We determine the pressure at which the volume per atom of KTi2TaO6 (P4mm) reaches 11.922 Å³ to within 0.100 Å³, using PBE calculations performed with the unnamed plane-wave code. Calculations could be carried out only at 0, 5, 10 and 15 GPa.

At 0 GPa, the first result is 14.319 Å³.
The current value is too high. As pressure lowers the volume per atom, the appropriate next setting is 5 GPa, for which the calculation returned 12.342 Å³.
Moving further in the same direction, a run at 10 GPa is performed, giving 11.938 Å³.
The result agrees with the target of 11.922 Å³ within the tolerance, which concludes the search.